The lattice parameter b of Si11Sn (Cm) as a function of pressure: locating the target

We want the pressure at which the lattice parameter b of Si11Sn (Cm) comes to 3.83 Å, give or take 0.01 Å, and we are finding it with MACE-MPA-0 in MACE 0.3.16. We can carry out the calculations at 0, 2, 4, 6 and 8 GPa, and at no other settings.

The first run, at 0 GPa, gives 3.87 Å.

So far the result is too high. Since pressure usually shortens the lattice parameters, we moved to 2 GPa next, and that gave 3.83 Å. We are now within the tolerance of the target, so no further runs are needed. In total the search took two runs.